Searching crystals of 5 elements for a target density of states near the Fermi level

We are looking among 8 crystals of 5 elements for one with a density of states near the Fermi level of 0.236 states/eV per atom, give or take 0.009 states/eV per atom. Candidates are calculated one by one with PW91 in GPAW. The geometries were taken as relaxed with PBEsol, a different method from the one used for these results. The table gives the mean atomic mass of each candidate, which is known in advance.

```
candidate             mean atomic mass (u)
SrCaHfIrO6 (I-4)                     59.44
SrCaTaFeO6 (F-43m)                   46.05
CoPdPt2Si2Ge2 (I4mm)                 94.62
SrCaNbFeO6 (F-43m)                   37.24
SrCaHfTaO6 (I-4)                     58.31
Al2GaInAs3N (Amm2)                   59.66
Sr2Fe2S2OF2 (I4/mmm)                 45.01
Ca2Fe2S2OF2 (I4/mmm)                 34.44
```

The choice is guided by earlier results for crystals of 5 elements, where a higher mean atomic mass usually came with a lower density of states near the Fermi level.

We start with Sr2Fe2S2OF2. Its density of states near the Fermi level is 0.446 states/eV per atom.

Above target, so on to Al2GaInAs3N, where the mean atomic mass is higher (59.66 u). It gives 0.173 states/eV per atom.

The straight line through the two most recent results hits the target at about 56.28 u in mean atomic mass. Nearest remaining is SrCaHfTaO6, at 58.31 u, giving 0.243 states/eV per atom.

This is the crystal we were looking for, so the search stops after three runs.